# Dependence of the density of Sr2NCl (R-3m) on biaxial strain in the (0001) plane

Calculations with LAK, carried out in VASP 6.6.1, are used to find the biaxial strain in the (0001) plane that brings the density of Sr2NCl (R-3m) to 4.14 g/cm³, within 0.01 g/cm³. The data cover the settings -4.5, -3, -1.5 and 0 % and no others.

The search begins at −4.5 %, with a result of 4.24 g/cm³.

It is known that stretching a crystal usually lowers its density. With the current value too high, the next run uses −3 % and yields 4.15 g/cm³. That result meets the target of 4.14 g/cm³ within the tolerance, so no further runs are needed.